We want the band gap of Mg3ZnO4 (R-3m) to be 3.287 eV, within 0.005 eV, and vary the strain along [0001] under uniaxial stress to get there. The calculations use PBE+D3(BJ) in VASP 6.6.1. Only the following settings can be run: -0.5, 0, +0.5 and +1 %.

Run 1 is at 0 %. It gives 3.324 eV. That is higher than wanted, but from one run the direction is unclear. A run at +0.5 % gives 3.288 eV. That is close enough to the target 3.287 eV, and the search ends after two runs.